Task: find which of 8 crystals that contain phosphorus has a bulk modulus of 79.8 GPa, within 0.6 GPa. The bulk modulus is calculated for one candidate at a time with PBE+D3(BJ) in CP2K 2026.2. The following volumes per atom come from earlier calculations on the candidates.

```
candidate             volume per atom (Å³)
In2PN (P-4m2)                        20.50
GaAlP2 (R3m)                         20.31
Al3Ga3Sb3AsP2 (P31m)                 24.88
Al2PN (P-4m2)                        14.68
InP (NiAs type)                      20.93
Sn4AsP3 (Pm-3m)                      22.07
AlIn2P3 (I-4m2)                      23.76
Al4AsP3 (P-43m)                      20.89
```

Within crystals that contain phosphorus, candidates with a larger volume per atom have mostly shown a lower bulk modulus in earlier results, which directs the selection. First, Al3Ga3Sb3AsP2 is calculated. Its bulk modulus is 63.9 GPa. Next, with a smaller volume per atom: Sn4AsP3 (22.07 Å³), giving 77.1 GPa. The last two results give a linear estimate of about 21.50 Å³ for the volume per atom, so InP, at 20.93 Å³, is next. It gives 80.2 GPa. With this crystal the target 79.8 GPa is met, and the search ends after three runs.